At which biaxial strain in the (11-20) plane does the maximum zone-centre phonon frequency without LO shift of LiO (P6_3/mmc) reach 829.8 cm⁻¹, within 2.0 cm⁻¹? Calculations with PBEsol in VASP are used to answer this question. Calculations are available only at the following settings: -3, -1.5, 0, +1.5 and +3 %.

The first run, at -1.5 %, gives 837.6 cm⁻¹. Because the value is above the target and its trend is not yet known, the next run is placed at -3 %. It gives 847.9 cm⁻¹. The two latest results, joined by a straight line, suggest about -0.4 %. At 0 %, the closest available value, the calculation gives 828.8 cm⁻¹. That is close enough to the target of 829.8 cm⁻¹, so the search stops after three runs.

For reference, all of the runs discussed so far are collected in the following table, in the sequence in which they were made.

| strain (%) | max. phonon at Γ, no LO shift (cm⁻¹) |
|---|---|
| -1.5 | 837.6 |
| -3 | 847.9 |
| 0 | 828.8 |